Aim: the biaxial strain in the (001) plane that brings the in-plane stress of V5SiB2 (I4/mcm) to 4.5 GPa, within 1.0 GPa. Method: PET-OMat-S in UPET. The set of settings I can compute is fixed to -2, -1, +1 and +2 %, and no other setting can be checked.

At +2 %, the first calculation yields 9.2 GPa.

The result so far is too high. Since more stretching needs more tensile stress, I move to +1 %, which gives 4.7 GPa.

This is close enough to 4.5 GPa, so no further run is needed.